Matching a prescribed band gap within a set of crystals that contain gallium

Among 9 crystals that contain gallium, the aim is to find one with a band gap of 3.092 eV, within 0.100 eV, calculating one candidate at a time with r2SCAN+D3(BJ) in the unnamed code. Earlier calculations give the volume per atom of each candidate, as listed below.

<table>
<tr><th>candidate</th><th>volume per atom (Å³)</th></tr>
<tr><td>Al4Ga2Tl6Se9S3 (Cm)</td><td>26.98</td></tr>
<tr><td>Ga2InP3 (I-4m2)</td><td>21.70</td></tr>
<tr><td>La2AlGaO6 (C2/m)</td><td>11.23</td></tr>
<tr><td>Ga3InSe4 (P3m1)</td><td>25.68</td></tr>
<tr><td>GaB5AsN5 (P1)</td><td>12.28</td></tr>
<tr><td>Al2Ga2GeSb2Te (C2)</td><td>27.53</td></tr>
<tr><td>Ga3InS4 (P3m1)</td><td>22.63</td></tr>
<tr><td>AlGa2N3 (Cm)</td><td>10.95</td></tr>
<tr><td>ZnAl3GaCdO8 (R3m)</td><td>10.11</td></tr>
</table>

For crystals that contain gallium, earlier results indicate that a larger volume per atom usually comes with a smaller band gap. The search uses this as a guide. The first candidate is Al4Ga2Tl6Se9S3, with a band gap of 0.809 eV. To bring the value up, the next candidate is GaB5AsN5, whose volume per atom is smaller at 12.28 Å³. The result is 0.000 eV. The result for GaB5AsN5 moved away from the target, against the rule of thumb, so volume per atom is not all that counts. The search continues. To bring the value up, the next candidate is AlGa2N3, whose volume per atom is smaller at 10.95 Å³. The result is 3.127 eV. The tolerance is satisfied, which identifies this crystal as the one the search was looking for.